# A search for a wanted effective electron mass among crystals that contain tin

The task is to find, among 12 crystals that contain tin, a crystal with an effective electron mass of 0.22 mₑ. The tolerance is 0.02 mₑ. The calculations use mBJ in VASP, one candidate at a time. The geometries come from an earlier relaxation with r2SCAN, a separate method. We already have the band gap of each candidate from earlier calculations. The values are as follows.

| candidate | structure | band gap (eV) |
|---|---|---|
| SnS2O6 | Pa-3 | 3.9 |
| SiSn3O8 | Immm | 3.3 |
| SnS | Cmcm | 0.7 |
| MgAg2SnTe3S | Cc | 0.6 |
| CdSnO3 | Pnma | 2.8 |
| NiSnO3 | R3c | 2.2 |
| Sn3N4 | P6_3/m | 1.3 |
| Tl2SnI6 | Fm-3m | 0.4 |
| SnSiO4 | Cc | 5.4 |
| K2SnPbF6 | P4/mmm | 3.2 |
| CaHf2SnO6 | Amm2 | 3.9 |
| Si10GeSn | Pm | 0.8 |

We use a rule from earlier results for crystals that contain tin. In these crystals, the effective electron mass mostly rises with the band gap. So a larger band gap points to a larger effective electron mass.

The first candidate is Si10GeSn. Its effective electron mass comes out at 0.29 mₑ.

The result is too high. The search moves to a smaller band gap. The next candidate is Tl2SnI6, at 0.4 eV. It yields 0.21 mₑ.

This is within the tolerance of the target. This crystal is the one we were looking for.